# MgZnO2 (P3m1): setting the density by adjusting the pressure

The question was at which pressure the density of MgZnO2 (P3m1) reaches 4.289 g/cm³, to within 0.010 g/cm³. I've tried to answer it with SevenNet-l3i5 calculations in SevenNet. Bear in mind that the only settings available for runs are 0, 1.5, 3 and 6 GPa.

I started at 1.5 GPa, which gave 4.148 g/cm³. So far the value had come out too low. As pressure raises the density, the sensible next step was 6 GPa, and that run gave 4.290 g/cm³. That falls within the tolerance, so no further runs were needed. Interpolating between the runs, exactly 4.289 g/cm³ would be reached at about 5.97 GPa.